# A wanted maximum atomic spin moment and where to find it among crystals that contain zirconium

In this example we search 8 crystals that contain zirconium for a maximum atomic spin moment of 0.7 μB, allowing 0.1 μB, and we calculate the maximum atomic spin moment of one candidate at a time with AM05 in SIESTA. The crystal structures used here had been relaxed beforehand with PBEsol.

Earlier calculations provide the density of states near the Fermi level for each of the candidates, and we collect these values in the table that follows.

```
candidate    structure  DOS within 0.2 eV of the Fermi level (states/eV per atom)
ZrNbVN3           Imm2                                                      0.553
Ba2ZrRuO6       P4/mmm                                                      0.486
ZrHfCrN3          P3m1                                                      0.325
ZrFe2      cubic Laves                                                      0.859
Sr2ZrRuO6         I4/m                                                      0.281
ZrMnGa2           Cmmm                                                      0.618
La2ZrCoO6       P4/mmm                                                      0.173
ZrMnNi2           Amm2                                                      0.785
```

Within crystals that contain zirconium, earlier results show that a larger maximum atomic spin moment is mostly found together with a higher density of states near the Fermi level, and we let this guide the choice.

Our first choice is ZrFe2, for which we obtain 1.7 μB. As the last result is too high, we pick ZrNbVN3, whose density of states near the Fermi level of 0.553 states/eV per atom is lower, and find 0.7 μB. This crystal thus meets the target of 0.7 μB within the tolerance, and the search is complete after two runs.